**Finding the share of S replaced by Se that gives HfS2 (CdI2 type) a chosen lattice parameter b**

PBE+D3(BJ) calculations in GPAW are used to find the share of S replaced by Se at which the lattice parameter b of HfS2 (CdI2 type) equals 3.66 Å to within 0.01 Å. Runs are available at 0, 25, 50, 75 and 100 % and at no other settings.

A first calculation at 0 % returns 3.61 Å.

With the starting setting at the edge of what is available and its result below the target, the search can only proceed in one direction. It moves to 50 %, where the calculation returns 3.66 Å.

The result is close enough to the target of 3.66 Å, and no further runs are needed.